The target is a longitudinal speed of sound of 4.422 km/s for ScAg (CsCl type), within 0.040 km/s, and the setting to be found is the share of Ag replaced by Cu. All runs use PET-OMAD-S in UPET 0.3.1. Calculations can be run only at the following settings: 0, 25, 75 and 100 %.

At 100 %, the first calculation gives 5.152 km/s. The starting setting sat at the edge of what is available, and the value it produced is too high. That leaves only settings on one side. Running 75 % next gives 4.952 km/s. A linear estimate from the last two runs puts the target at about 9 %. We run the nearest available setting, 0 %, and get 4.421 km/s. The value falls within the tolerance of the target, which completes the search in three runs.